There are 12 indium-doped crystals to choose from, and the goal is a substitution energy of 1.028 eV within 0.100 eV. Candidates are calculated in turn with PBEsol in the unnamed code.

Here is the distance to the site's neighbours of each candidate, taken from earlier calculations:

| candidate | crystal structure | defect | mean distance to neighbours (Å) |
|---|---|---|---|
| MgCdSeS | P3m1 | In-doped, cell of 36 atoms | 2.608 |
| Cd4TeS3 | R-3m | In-doped, cell of 32 atoms | 2.710 |
| KMgScN2 | P-4m2 | In-doped, cell of 40 atoms | 2.191 |
| Cd2Sn2Sb3P | C2 | In-doped, cell of 32 atoms | 2.745 |
| CaCu2O3 | Pmmn | In-doped, cell of 48 atoms | 2.220 |
| Mg5Zn2O7 | C2/m | In-doped, cell of 42 atoms | 2.210 |
| SnPb4Se5 | R-3m | In-doped, cell of 30 atoms | 2.926 |
| MgCu2SiS4 | Pmn2_1 | In-doped, cell of 32 atoms | 2.437 |
| SrZrO3 | Pnma | In-doped, cell of 40 atoms | 2.146 |
| Ba5Sn3 | I4/mcm | In-doped, cell of 32 atoms | 3.755 |
| PdPtGe | Pm | In-doped, cell of 27 atoms | 2.730 |
| Pt2SiGe | Pm | In-doped, cell of 32 atoms | 2.759 |

In earlier results for indium-doped crystals, the distance to the site's neighbours and the substitution energy mostly move in opposite directions. A larger distance to the site's neighbours therefore points to a lower substitution energy, and that guides the choice.

1. I started with In-doped KMgScN2 and got a substitution energy of 2.374 eV.
2. To bring the value down, the next candidate has a larger distance to the site's neighbours: In-doped MgCu2SiS4 (2.437 Å). The result is 1.161 eV.
3. Linearly, the last two results point to a distance to the site's neighbours near 2.464 Å. The next candidate is In-doped MgCdSeS, whose distance to the site's neighbours of 2.608 Å is nearest, and it gives 0.932 eV.

That matches the target within the tolerance, so the search stops with this crystal.